To find which of 10 crystals of space group P6/mmm reaches a bulk modulus of 97.26 GPa within 9.00 GPa, calculations with r2SCAN in GPAW 26.7.0 are made candidate by candidate. For each candidate, earlier calculations give the volume per atom shown in the table.

| candidate | volume per atom (Å³) |
|---|---|
| MoB2 | 8.7 |
| Ti | 17.0 |
| Zr | 23.1 |
| Li2Zn | 15.2 |
| TaB2 | 9.1 |
| LaAl3Ag2 | 19.8 |
| NbB2 | 9.2 |
| ScB2 | 10.1 |
| WB2 | 8.8 |
| LaAl3Pd2 | 18.6 |

The choice is guided by earlier results for crystals of space group P6/mmm: in these, a larger volume per atom mostly comes with a lower bulk modulus. For TaB2, the first candidate, the result is 311.48 GPa. Next, because the value is too high, comes LaAl3Ag2, whose volume per atom of 19.8 Å³ is larger. Its result is 91.00 GPa. The crystal thus meets the target within the tolerance, and the search ended.